Calculations with r2SCAN in the unnamed plane-wave code were used to determine the pressure at which the lattice parameter c of NaMnPO4 (Pnma) reaches 4.9031 Å, within 0.0070 Å. No settings other than 0, 3, 6, 9 and 12 GPa were considered in the calculations.

A first run is made at 0 GPa. It gives 4.9779 Å. The next run used 3 GPa, which gave 4.9351 Å. This setting was chosen on the side indicated by physics, since pressure usually shortens the lattice parameters and the preceding value was too high. The last two runs, joined by a straight line, place the target at about 5.2 GPa. At 6 GPa, the nearest setting available, 4.8984 Å is obtained. The target 4.9031 Å is thereby reached within the tolerance, and no further runs were made.

A complete record of the runs, arranged in the order in which they were made, is given in the table below.

| pressure (GPa) | c (Å) |
|---|---|
| 0 | 4.9779 |
| 3 | 4.9351 |
| 6 | 4.8984 |